**How biaxial strain in the (001) plane controls the density of RuWO4 (Cmmm)**

For RuWO4 (Cmmm), the density depends on biaxial strain in the (001) plane. Which value gives 8.601 g/cm³, within 0.020 g/cm³? PBE calculations in VASP decide. Each run must use one of the listed settings. These are -2.4, -1.2, 0, +1.2 and +2.4 %.

At -2.4 %, the first run gives 8.834 g/cm³. Our value is too high. Because stretching a crystal usually lowers its density, the search moves toward 0 %. That run gives 8.693 g/cm³. A straight line through the last two runs reaches the target near +1.6 %. The closest available setting is +1.2 %. It gives 8.588 g/cm³. It meets the tolerance. In total the search took three runs.